**Adjusting pressure to reach a target lattice parameter c for AlGaPN (R3m)**

At which pressure does the lattice parameter c of AlGaPN (R3m) come to 17.381 Å within 0.010 Å? This was determined from a series of PBE calculations performed with VASP. Runs are available at 0, 2, 4, 6 and 8 GPa and at no other settings.

The initial setting of 0 GPa results in 17.538 Å.

The current value is too high. As pressure usually shortens the lattice parameters, the appropriate next setting is 4 GPa, and this yields 17.386 Å.

The search therefore ends at 4 GPa, with 17.386 Å, after two runs.